The target is a minimum direct gap of 1.09 eV for GaTe (P6_3/mmc), with a tolerance of 0.05 eV. The setting varied is the number of layers. Each run uses PBE+D3(BJ) in VASP. Only the settings 1, 2, 3 and 4 layers were available for the runs.

The starting point is 4 layers. It gives 0.92 eV.

Since the first setting lies at one end of the range, a result that is too low leaves only one side open. The search moves to 3 layers. This run gives 1.06 eV. This value meets the target of 1.09 eV within the tolerance. The search is complete.